At which share of Mo replaced by V does the bulk modulus of Mo (bcc) reach 261.89 GPa, within 4.00 GPa? We answer this with PBEsol calculations in VASP. We can only run the calculations at 0, 25, 50, 75 and 100 %.

We start at 75 % and get 217.18 GPa. That is too low. One run does not show which way to go, so a second run follows at 100 %. It gives 196.67 GPa. A straight line through the last two runs reaches the target at about 21 %. The nearest available setting is 25 %, which gives 263.38 GPa. That result is close enough to the target of 261.89 GPa, and we stop after three runs.

Here is every run from the steps above, listed in the order we made them.

<table>
<tr><th>share replaced (%)</th><th>bulk modulus (GPa)</th></tr>
<tr><td>75</td><td>217.18</td></tr>
<tr><td>100</td><td>196.67</td></tr>
<tr><td>25</td><td>263.38</td></tr>
</table>